We seek the biaxial strain in the (10-10) plane at which the density of AlInO3 (R3m) equals 5.715 g/cm³ to within 0.009 g/cm³. The calculations use PBEsol as implemented in SIESTA. Runs are limited to -2.25, -1.5, -0.75 and 0 %, and no intermediate settings are available.

The initial calculation at 0 % yields 5.696 g/cm³. Physically, stretching a crystal usually lowers its density. As the value so far is too low, the next run was made with −0.75 %, which yields 5.741 g/cm³. None of the available settings gives a result within the tolerance of the target value. The target, 5.715 g/cm³, lies between the results for −0.75 % and 0 %, which are adjacent settings. The closest result is 5.696 g/cm³, for 0 %, and a straight line between the two results meets the target at about −0.32 %.